## Crystals of space group C2 that contain tin: search for a crystal with the required maximum zone-centre phonon frequency without LO shift

Calculations with PBEsol in the unnamed plane-wave code were run one candidate at a time to find which of 11 crystals of space group C2 that contain tin gives a maximum zone-centre phonon frequency without LO shift of 247 cm⁻¹ within 40 cm⁻¹.

Previously calculated mean nearest-neighbour distances of the candidates are listed below.

| candidate | mean nearest-neighbour distance (Å) |
|---|---|
| Ag5Sn | 2.90 |
| Sn2CO6 | 1.63 |
| SiSn3O8 | 1.90 |
| Sn3CO8 | 1.76 |
| SnC2O6 | 1.44 |
| SnSiO4 | 1.76 |
| Cu4PdSn | 2.61 |
| Si2GeSnO8 | 1.67 |
| Si5Sn7 | 2.54 |
| ZnSi2SnO7 | 1.70 |
| Cu4AgSn | 2.60 |

Previous results for crystals of space group C2 that contain tin had shown that a larger mean nearest-neighbour distance was mostly accompanied by a lower maximum zone-centre phonon frequency without LO shift, and the next pick was based on this.

The initial candidate, Si5Sn7, yielded a maximum zone-centre phonon frequency without LO shift of 414 cm⁻¹. Too high. The next candidate, Cu4PdSn, had a larger mean nearest-neighbour distance (2.61 Å) and gave 237 cm⁻¹. The requirement was met, and no further crystals were examined.